Search among films that contain nickel for a target work function

Calculations with r2SCAN in the unnamed code are made for one candidate at a time to find which of 12 films that contain nickel has a work function of 4.88 eV to within 0.04 eV. Earlier calculations give the following values of mean nearest-neighbour distance for the candidates.

| candidate | crystal structure | film | mean nearest-neighbour distance (Å) |
|---|---|---|---|
| InNiAg(100) | I4mm | 9.4 Å | 2.56 |
| NiCuAg4Sn2(100) | – | 9 Å, Cu at the surface | 2.76 |
| Ti2NiSn(100) | Ama2 | 4.6 Å | 2.46 |
| NiAuSn8(010) | C222 | 17.5 Å | 2.70 |
| Ni3Ge(311) | Cu3Au type | 5.3 Å | 2.37 |
| GaNiPdAs(010) | Pmn2_1 | 5.6 Å | 2.41 |
| NiPtSiGe(100) | P2_1 | 10.8 Å | 2.34 |
| CoNiSi4(001) | C2/m | 12.9 Å | 2.28 |
| CoNi2Si6(100) | I4/mmm | 5.7 Å | 2.29 |
| Co3Ni5Ru2Si20(11-20) | – | 9 Å, Ru at the surface | 2.30 |
| KNi2Se2(100) | I4/mmm | 7.7 Å | 2.51 |
| TlNi2S2(101) | I4/mmm | 7.1 Å | 2.30 |

The choice of candidates follows a trend seen earlier for films that contain nickel. Where the mean nearest-neighbour distance is larger, the work function is mostly smaller.

Run 1: InNiAg(100), 4.25 eV. The value falls short of the target. Next is Co3Ni5Ru2Si20(11-20), which has a smaller mean nearest-neighbour distance (2.30 Å). Result: 4.97 eV. The last two results, joined by a straight line, point to a mean nearest-neighbour distance of roughly 2.33 Å. Next: NiPtSiGe(100) (2.34 Å), result 4.89 eV. This crystal meets the target, and no further candidates need to be checked.